The goal is a minimum direct gap of 6.39 eV for SrWO4 (I4_1/a), within 0.01 eV. We look for the biaxial strain in the (001) plane that gives it. The runs use HSE06@PBE in GPAW. The atoms were not relaxed in these runs. That step had been done before, with r2SCAN. The catch is that runs exist for -4.5, -3, -1.5 and 0 % and for nothing in between.

At 0 %, the first run gives 6.25 eV.

At the extreme setting used first, the computed value is too low. The remaining settings lie on a single side, and −3 % is taken next. It gives 6.33 eV.

From a straight line through the last two runs, the target sits at roughly −5.2 %. Running at −4.5 %, the closest option, gives 6.39 eV.

The target of 6.39 eV is met. The setting is −4.5 %, with 6.39 eV.

Every run described above is in the next table. The rows follow the order of the runs.

| strain (%) | minimum direct gap (eV) |
|---|---|
| 0 | 6.25 |
| −3 | 6.33 |
| −4.5 | 6.39 |